This search looks for the biaxial strain in the (001) plane at which the density of Li2CoCl4 (Cmmm) equals 2.71 g/cm³ within 0.01 g/cm³. Each run is a MACE-MPA-0 calculation in MACE. Only the following settings can be used for a run: -4.5, -3, -1.5 and 0 %.

The first run, at 0 %, gives 2.58 g/cm³.
At this point the result was too low. It is known that stretching a crystal usually lowers its density, so the next run used −1.5 % and gave 2.64 g/cm³.
A linear estimate from the last two runs puts the target near −3.2 %, so I run at −3 %, the closest setting available. It gives 2.70 g/cm³.
The search is complete after three runs, as the result falls within the tolerance.